Objective: identify which of 12 crystals that contain yttrium has an elastic constant C11 of 110 GPa, within 9 GPa. The elastic constant C11 is calculated for one candidate at a time with PET-OMat-S in UPET.

Table: volume per atom of each candidate, taken from earlier calculations.

| candidate | structure | volume per atom (Å³) |
|---|---|---|
| Y3AlInN5 | R3m | 13.11 |
| YScN2 | P4/mmm | 13.23 |
| YSc3N | Pm-3m | 20.13 |
| YGaN2 | P-4m2 | 14.95 |
| LuYCo4 | F-43m | 14.94 |
| YSc2Ga2N5 | R3m | 11.45 |
| YNiBi | half-Heusler | 22.75 |
| YNi3 | Cu3Au type | 14.22 |
| CaY2Ge2 | P4/mbm | 24.93 |
| Y3Ti3Al2C2 | P4mm | 18.77 |
| YTi2Si2 | P-3m1 | 20.86 |
| YCrGe3 | P6_3/mmc | 18.25 |

For crystals that contain yttrium, earlier results indicate that volume per atom and elastic constant C11 mostly move in opposite directions: a larger volume per atom goes with a lower elastic constant C11. This relation is used to select candidates.

Starting with YScN2, the calculation yields an elastic constant C11 of 345 GPa. To lower the result, CaY2Ge2 is chosen, whose volume per atom is larger (24.93 Å³). Its value is 106 GPa. With 106 GPa, CaY2Ge2 fulfils the condition, and the search ends after two runs.